Among 10 crystals with the fluorite structure that contain silicon, which one has a formation energy equal to -0.472 eV/atom, to within 0.040 eV/atom? We answer this by calculating the formation energy of candidates in turn, using MACE-MPA-0 in MACE 0.3.16. Earlier calculations have provided the volume per atom for every candidate. These are collected in the following table.

```
candidate	volume per atom (Å³)
WSi2	16.28
TaSi2	18.64
TiSi2	16.58
HfSi2	20.25
NbSi2	18.72
CoSi2	12.97
SiGe2	19.54
SiO2	7.96
NiSi2	13.47
RuSi2	15.28
```

Earlier results for crystals with the fluorite structure that contain silicon show that those with a larger volume per atom mostly have a higher formation energy. We use this to guide the choice. For the first candidate, NbSi2, we obtain a formation energy of 0.342 eV/atom. To bring the value down, we move to RuSi2, whose volume per atom of 15.28 Å³ is smaller. Its result is -0.264 eV/atom. Drawing a straight line through the two most recent results, we expect the target near a volume per atom of 14.10 Å³. The closest remaining candidate is NiSi2, at 13.47 Å³, which yields -0.352 eV/atom. That is too high, so we turn to a crystal with a smaller volume per atom: CoSi2, whose volume per atom is 12.97 Å³. It gives -0.488 eV/atom. That matches the target of -0.472 eV/atom, so this crystal is the one sought.